Among 15 crystals that contain magnesium, a crystal with a band gap of 2.39 eV, within 0.20 eV, was sought. Candidates were calculated one after another with PBEsol in VASP. Earlier calculations had already given the formation energy of every candidate. These values were as follows.

| candidate | structure | formation energy (eV/atom) |
|---|---|---|
| Y3MgO | Pm-3m | -1.29 |
| Mg5ZnO6 | Cm | -2.54 |
| Li3MgCd4 | P-4m2 | -0.25 |
| MgGa2SiAs4 | Aem2 | -0.26 |
| MgZn2Se2S | Cmc2_1 | -0.90 |
| Mg2GeSnO6 | C2/m | -2.10 |
| Ca2MgO3 | P-3m1 | -2.92 |
| MgZn3Te4 | I-42m | -0.49 |
| MgB2C2 | Pnnm | -0.15 |
| CaMgAlAgS4 | I-4 | -1.20 |
| Mg4Se3S | Cm | -1.27 |
| MgAs2O5 | Cmcm | -1.53 |
| MgCdSn2O4 | P3m1 | -1.33 |
| MgBe2B2O6 | Pnnm | -2.46 |
| CsMgAgSe2 | P-4m2 | -0.40 |

Earlier results for crystals that contain magnesium had shown that those with a higher formation energy mostly had a smaller band gap. This guided the choice of candidates.

MgGa2SiAs4 was calculated first and gave 0.21 eV. The result fell short of the target, and MgCdSn2O4, whose formation energy was -1.33 eV/atom, was chosen for its lower formation energy. It gave 0.00 eV. Contrary to the rule of thumb, MgCdSn2O4 gave a result further from the target. The formation energy evidently did not decide everything, and the search continued. Since the value was below the target, the search moved to a lower formation energy with Mg5ZnO6, at -2.54 eV/atom, which gave 2.61 eV. The linear estimate from the last two results pointed to a formation energy of about -2.44 eV/atom, and MgBe2B2O6, whose formation energy was -2.46 eV/atom, came closest of the remaining crystals. It gave 6.02 eV. The result for MgBe2B2O6 moved away from the target, against the rule of thumb, so the formation energy was not all that counted. The search went on. Since the value was above the target, the search moved to a higher formation energy with MgAs2O5, at -1.53 eV/atom, which gave 0.00 eV. A linear estimate from the last two results placed the target near a formation energy of -1.90 eV/atom. The closest remaining candidate was Mg2GeSnO6, at -2.10 eV/atom, which gave 2.30 eV. The result matched the target of 2.39 eV within the tolerance, so this crystal was the one sought.